The question considered here is which of 11 films with (11-20) faces has an ionisation energy of 4.14 eV, within 0.07 eV. The ionisation energy is calculated for one candidate at a time with HSE06@PBE in GPAW 26.7.0. Structural relaxation preceded these calculations and was carried out with PBEsol. The band gap of each candidate, known from earlier calculations, is listed in the table below.

```
candidate           crystal structure                    film  band gap (eV)
Zn3Te2Se(11-20)                  P3m1                   8.4 Å           2.61
AlB2N3(11-20)                    P3m1                   8.2 Å           3.65
ZnCdSe2(11-20)                   P3m1                   4.1 Å           3.30
LaAgF4(11-20)                    R-3m                   4.1 Å           5.46
NaBiSe2(11-20)                    R3m                   9.8 Å           2.05
HfSiC2(11-20)                     R3m                   9.8 Å           1.51
Mg5Zn5Se6O4(11-20)                  –  10 Å, O at the surface           2.77
SiC(11-20)                   wurtzite         4.6 Å, H-capped           4.70
BN(11-20)                    wurtzite                   8.9 Å           5.30
MgZn3S4(11-20)                   P3m1                   5.7 Å           4.05
MgO(11-20)                   P6_3/mmc                   8.7 Å           4.61
```

Earlier results for films with (11-20) faces show that those with a larger band gap mostly have a higher ionisation energy. This guides the choice of candidates.

The first calculation concerns SiC(11-20), and the result is 6.17 eV. As the result exceeds the target, the next candidate should have a smaller band gap. NaBiSe2(11-20), with 2.05 eV, gives 5.68 eV. The value lies above the target. The search therefore turns to HfSiC2(11-20), whose band gap of 1.51 eV is smaller, and obtains 4.14 eV. The search thus ends with this crystal, whose value matches the target of 4.14 eV within the tolerance.